Matching a set longitudinal speed of sound within crystals of space group I4mm

One candidate at a time, calculations with SevenNet-l3i5 in SevenNet 0.13.0 determine the longitudinal speed of sound until one of 11 crystals of space group I4mm gives 5.8 km/s within 0.1 km/s. The following table lists the mean atomic mass of each candidate, which is already known.

| candidate | mean atomic mass (u) |
|---|---|
| SnPbTeO2 | 97.1 |
| CaLaAlO4 | 38.6 |
| CoNiIrSi6 | 53.2 |
| YCu2SiGe | 63.3 |
| TaWGe | 145.8 |
| Al4CoNiRh2 | 53.9 |
| Ba3SrCl4F4 | 59.8 |
| ZnSn2PbO4 | 71.7 |
| Zr4Ti4Ag3Hg | 90.0 |
| TaNb3Ge4Sb2As2 | 95.3 |
| TaNb3Ge4Sn2Sb2 | 102.6 |

The search relies on a trend from earlier results for crystals of space group I4mm: where the mean atomic mass is higher, the longitudinal speed of sound is mostly lower.

The first candidate is ZnSn2PbO4. Its longitudinal speed of sound is 2.9 km/s. Too low. A candidate with a lower mean atomic mass follows, namely CaLaAlO4 at 38.6 u, and yields 7.0 km/s. By a linear estimate, the target corresponds to a mean atomic mass of about 48.3 u. Of the candidates left, CoNiIrSi6 with 53.2 u comes closest and returns 5.8 km/s. This matches the target of 5.8 km/s, and the search ends after three runs.